Using LDA in CP2K 2026.2, we look for the biaxial strain in the (110) plane at which the volume per atom of SnO2 (rutile) equals 11.51 Å³ to within 0.04 Å³. The choice is limited to -2, -1, 0, +1 and +2 %. Runs at other settings are not possible.

We start at 0 % and obtain 11.72 Å³. The result so far is too high, and stretching a crystal usually gives it more volume. On that basis the search continues with -2 %, which returns 11.34 Å³. Drawing a straight line through the last two results, we expect the target at about -1.1 %. The nearest setting we can use is -1 %, and it gives 11.53 Å³. This meets the target of 11.51 Å³ within the tolerance, so no further runs are needed.